### Searching crystals that contain indium for a chosen shear modulus

Here the question is which of 9 crystals that contain indium reaches a shear modulus of 133.56 GPa, within 4.00 GPa. We answer it by calculating one candidate after another with PET-MAD-S 1.6 in UPET 0.3.1.

Earlier calculations give the formation energy of each candidate, as the table below lists.

<table>
<tr><th>candidate</th><th>structure</th><th>formation energy (eV/atom)</th></tr>
<tr><td>AlGa3InAs5</td><td>Imm2</td><td>-0.45</td></tr>
<tr><td>InCuAg2</td><td>Pmm2</td><td>0.02</td></tr>
<tr><td>LiIn2Rh</td><td>Heusler</td><td>-0.51</td></tr>
<tr><td>Sc6GaInN8</td><td>C2</td><td>-1.66</td></tr>
<tr><td>BaZrIn6</td><td>P4/mmm</td><td>-0.33</td></tr>
<tr><td>Li2AlIn</td><td>Heusler</td><td>-0.20</td></tr>
<tr><td>YScInN3</td><td>P3m1</td><td>-1.37</td></tr>
<tr><td>Sc6Al3InN10</td><td>Pm</td><td>-1.70</td></tr>
<tr><td>In3Sb2As</td><td>Imm2</td><td>-0.27</td></tr>
</table>

For crystals that contain indium, earlier results link a higher formation energy to a lower shear modulus in most cases, and the search relies on this link.

A calculation for Sc6Al3InN10, the first candidate, yields 152.38 GPa.

That is too high, so the next candidate has a higher formation energy: YScInN3, at -1.37 eV/atom. It gives 105.85 GPa.

A straight line through the last two results puts the target at a formation energy of about -1.57 eV/atom. Of the candidates left, Sc6GaInN8 comes nearest with -1.66 eV/atom, and it gives 132.28 GPa.

This meets the target of 133.56 GPa, so this crystal is the one sought.